## Solving for biaxial strain in the (001) plane: the density of FeCoNiPt (Pmmm)

At which biaxial strain in the (001) plane does the density of FeCoNiPt (Pmmm) reach 12.419 g/cm³, within 0.010 g/cm³? PET-OMat-S calculations in UPET answer this. Only -1, -0.5, 0, +0.5 and +1 % are available as settings for the runs.

We begin with 0 %. The result is 12.347 g/cm³. We know that stretching a crystal usually lowers its density. With the current value too low, this points to -1 %, which yields 12.482 g/cm³. A linear estimate puts the target at about -0.53 %. The closest available setting is -0.5 %, which yields 12.412 g/cm³. This matches the target 12.419 g/cm³ within the tolerance, so no further run is needed. The search uses three runs.